## Which of the crystals that contain tungsten has the wanted formation energy

Using PBE in VASP, we calculate the formation energy of candidates from a set of 12 crystals that contain tungsten, one at a time, until one lies within 0.100 eV/atom of -0.740 eV/atom. Earlier calculations give the volume per atom for each of the candidates, as listed below.

| candidate | volume per atom (Å³) |
|---|---|
| W2Mo5 (C2/m) | 15.9 |
| Mg3W2 (Fmmm) | 17.8 |
| TiW5 (Cmmm) | 16.1 |
| CoNiW2Si8 (P2/m) | 14.5 |
| TaNb2WGe4 (R3m) | 18.0 |
| NdFe10W2 (Immm) | 13.6 |
| HfTaWC3 (C2/c) | 11.3 |
| TiWO4 (P-42_1m) | 11.2 |
| CrW2TeO12 (Pm) | 13.7 |
| Hf2WSnS8 (C2/m) | 23.3 |
| ScCuW2O8 (P2) | 11.7 |
| WPb3S6 (Fm-3m) | 26.4 |

We can use a trend from earlier results here. For crystals that contain tungsten, those with a larger volume per atom mostly also have a higher formation energy.

We start with TiWO4, which gives -2.419 eV/atom. That is too low, so we move to a crystal with a larger volume per atom: TaNb2WGe4, at 18.0 Å³. It gives 0.188 eV/atom. A straight line through the last two results puts the target at a volume per atom of about 15.6 Å³. Among the remaining candidates, W2Mo5 comes nearest (15.9 Å³), and it gives -0.002 eV/atom. That is too high, so we move to a crystal with a smaller volume per atom: ScCuW2O8, at 11.7 Å³. It gives -2.198 eV/atom. From a straight line through the last two results, the target should sit at a volume per atom of about 14.5 Å³. CoNiW2Si8, with 14.5 Å³, is the nearest remaining candidate and gives -0.117 eV/atom. Fitting a straight line to the last two results gives a volume per atom of about 13.7 Å³. The best match left is CrW2TeO12 (13.7 Å³), which comes out at -1.586 eV/atom. The search stops here with no hit. Judging from the results and the selection rule, the volume per atom of the wanted crystal should lie between 13.7 Å³ and 14.5 Å³, and no candidate left on the list has a volume per atom in that window. For reference, the nearest value came from CoNiW2Si8: -0.117 eV/atom.